## Ge5Sn3 (Pm): lattice parameter a against pressure

At what pressure does the lattice parameter a of Ge5Sn3 (Pm) reach 5.982 Å, within 0.003 Å? To be settled by r2SCAN calculations in the unnamed code. We are restricted to 0, 0.5, 1 and 2 GPa. Any other setting cannot be run.

At 0 GPa the result is 6.018 Å.
The result is too high, and pressure usually shortens the lattice parameters. Moved to 0.5 GPa accordingly, which gives 6.001 Å.
Drawing a straight line through the last two points puts the target near 1.06 GPa. The closest setting on offer is 1 GPa. Result: 5.984 Å.
That meets the target of 5.982 Å within tolerance. No further runs needed.